For ZnCd3S4 (P3m1), the biaxial strain in the (0001) plane is varied until the band gap reaches 1.130 eV within 0.003 eV. Each run is an LDA calculation in GPAW 26.7.0. At present, the runs are limited to -2.4, -1.2, 0, +1.2 and +2.4 %.

The first run, at 0 %, gives 1.108 eV. This is too low, and one run does not show which way to go, so a second run follows at −2.4 %. It gives 1.014 eV. The wrong way, then. A run on the opposite side, at +1.2 %, gives 1.129 eV. Since this lies within the tolerance of the target, no further runs are needed.